Using PBE in GPAW, I searched for the biaxial strain in its plane at which the calculated mean nearest-neighbour distance of ZrHfTe2Se2 (single layer) equals 2.7625 Å to within 0.0008 Å. Calculations can be carried out only at the following settings: -0.8, 0, +0.8 and +1.6 %.

The initial calculation at 0 % resulted in 2.7508 Å. The value obtained so far was too low. Since stretching a crystal usually moves its atoms apart, I chose +0.8 % as the next setting, which gave 2.7561 Å. A linear estimate from the last two runs places the target near +1.77 %. I therefore ran at +1.6 %, the closest setting available, and obtained 2.7620 Å. The value at +1.6 %, 2.7620 Å, satisfies the target. This required three runs altogether.